Using PBEsol in VASP, we calculated the effective hole mass of one candidate at a time, looking among 13 crystals that contain silicon for a value of 0.35 mₑ within 0.05 mₑ.

The band gap of each candidate was already known from earlier calculations and is listed below.

```
candidate        structure  band gap (eV)
Si22GeSn                P1          0.367
SiC               wurtzite          2.116
TiSiN2O                 Cm          2.059
GaCuSiSe4              I-4          1.426
MgCdCu4Si2Se8           Pm          0.592
Zr3Mn3Ir3SiGe2        Imm2          0.399
YNbSi2O8               I-4          2.761
Si3Ge11                R3m          0.339
MgSiO3                C2/c          4.565
HfSiGeN4        I2_12_12_1          2.683
ZnAlGaSiAs4            I-4          1.136
ZnCdSiO4            Pmc2_1          1.538
CdAg2SiS4            I-42m          0.947
```

The choice was guided by earlier results for crystals that contain silicon: among them, a larger band gap mostly came with a larger effective hole mass.

For the first candidate, SiC, the calculation gave 0.73 mₑ. The last value exceeded the target, so GaCuSiSe4, with its smaller band gap of 1.426 eV, was calculated next, giving 0.34 mₑ. The result was within the tolerance of the target, which identified this crystal as the one sought.